This search looks for the pressure that gives AlBN2 (P-6m2) a lattice parameter a of 2.8667 Å. The tolerance is 0.0008 Å. Each run uses PBE+D3(BJ) in VASP 6.6.1. Settings are fixed in advance. They are 0, 1, 2 and 4 GPa, and runs are possible at these only.

The search starts at 0 GPa. The result is 2.8683 Å.
So far the result is too high. Since pressure usually shortens the lattice parameters, the search moves to 1 GPa. That run gives 2.8644 Å.
Settings 0 GPa and 1 GPa are adjacent. One result lies above 2.8667 Å and the other below. Neither falls within the tolerance. The search stops here. The nearest result is 2.8683 Å, from 0 GPa. A straight-line estimate for the target is about 0.4 GPa.